## Finding the biaxial strain in the (11-20) plane at which Te (P3_121) has the required density

The aim is to find the biaxial strain in the (11-20) plane at which the density of Te (P3_121) comes to 6.71 g/cm³, within 0.01 g/cm³, using LDA calculations in CP2K. Calculations can be carried out only at the following settings: -1.5, -0.75, 0, +0.75 and +1.5 %.

A first run at -0.75 % yields 6.65 g/cm³.

Physically, stretching a crystal usually lowers its density. The value so far being too low, the next run uses -1.5 % and produces 6.71 g/cm³.

Here the result falls within the tolerance, which concludes the search.